The search here runs through 10 crystals that contain hafnium, looking for an effective hole mass of 0.729 mₑ within 0.020 mₑ. Each candidate is calculated in turn with r2SCAN+D3(BJ), using GPAW. The table below lists the band gap of each candidate, taken from earlier calculations.

| candidate | band gap (eV) |
|---|---|
| ZrHfSe3S (C2/m) | 0.62 |
| Hf3SeS5 (R3) | 1.24 |
| HfSnS4 (P-3m1) | 1.38 |
| ZrHfSe4 (P2/c) | 0.69 |
| Hf3Se5S (R3) | 0.89 |
| Hf2Se3S (P3m1) | 0.78 |
| HfSn4Se10 (P-3m1) | 0.84 |
| ZrHfS4 (C2/m) | 1.21 |
| ZrHfMo4O16 (C2/m) | 3.33 |
| HfSn2S6 (C2/m) | 1.04 |

Among crystals that contain hafnium, a larger band gap has mostly gone together with a larger effective hole mass in earlier results, and that pattern guides the search. Starting with Hf3Se5S, the calculation gives 0.343 mₑ. Below the target, then. Next in line is HfSnS4, chosen for its larger band gap of 1.38 eV, and it gives 0.892 mₑ. The last two points suggest, along a straight line, a band gap near 1.23 eV. Among those left, Hf3SeS5 is closest at 1.24 eV, and its result is 0.727 mₑ. That matches the target of 0.729 mₑ, so this crystal is the one sought.